For Ge3Sn3N8 (P-6), we look for the share of N replaced by P at which the Young's modulus comes to 68.99 GPa, allowing a deviation of 1.00 GPa. Each run uses PET-MAD-S 1.6 in UPET. Calculations are available only at the following settings: 25, 62.5, 75 and 100 %.

The first run, at 25 %, gives 106.30 GPa. Our first choice was an extreme setting, and it produced a value that is too high. Only one side of the range is left to search. Running 62.5 % gives 71.85 GPa. Moving further in the same direction, to 75 %, we obtain 69.24 GPa. That value lies close enough to the target of 68.99 GPa, and the search stops after three runs.